The task is to find, among 11 crystals that contain bromine, a crystal with a band gap of 1.177 eV. The tolerance is 0.100 eV. The calculations use WC in FLEUR, one candidate at a time. The crystal structures had been relaxed beforehand with a different method, LDA. For every candidate, the mean atomic mass is known beforehand. The following table gives it.

```
candidate  structure  mean atomic mass (u)
Na4BrCl3        Pmmm                    35
Cs4BrCl3        Pmmm                    90
Tl4BrCl3        Pmmm                   125
RbBr       CsCl type                    83
NaYAsBr          R3m                    67
Rb4BrCl3        Pmmm                    66
CsPbIBr2      P4/mmm                   125
CsPbBr2F      P4/mmm                   104
CsPbBr2Cl     P4/mmm                   107
CsBa2PBr2      P-6m2                   100
K4BrCl3         Pmmm                    43
```

We use a rule from earlier results for crystals that contain bromine. In these crystals, the band gap mostly falls as the mean atomic mass rises. So a higher mean atomic mass points to a smaller band gap. CsPbIBr2 is the first candidate. It gives a band gap of 1.032 eV. The result is too low. The search moves to a lower mean atomic mass. The next candidate is CsPbBr2Cl, at 107 u. It yields 1.240 eV. CsPbBr2Cl meets the target. Its value is 1.240 eV.